At which share of Se replaced by S does the lattice parameter c of Zn3Be2Te3Se2 (R3m) reach 16.673 Å, to within 0.020 Å? We answer this with PBE calculations in the unnamed plane-wave code. We can run the calculations at 0, 25, 50, 75 and 100 %, and at no other settings.

At 50 %, the first result is 16.750 Å.

Too high so far, and with one point the direction is unknown. The run at 25 % gives 16.842 Å.

A straight line through the two latest results hits the target at about 71 %. The closest setting is 75 %, with a result of 16.665 Å.

The result lies within the tolerance, and the search is done after three runs.